Using rev-vdW-DF2 in VASP, we look for the biaxial strain in the (0001) plane at which the volume per atom of CrSeS (P3m1) equals 18.357 Å³ to within 0.010 Å³. Only the settings -0.5, 0, +0.5 and +1 % can be computed, and the search is restricted to these values.

At 0 %, the first calculation gives 18.260 Å³. The result so far is too low, and stretching a crystal usually gives it more volume. On that basis the search continues with +0.5 %, which returns 18.354 Å³. This is within the tolerance, so the search ends here.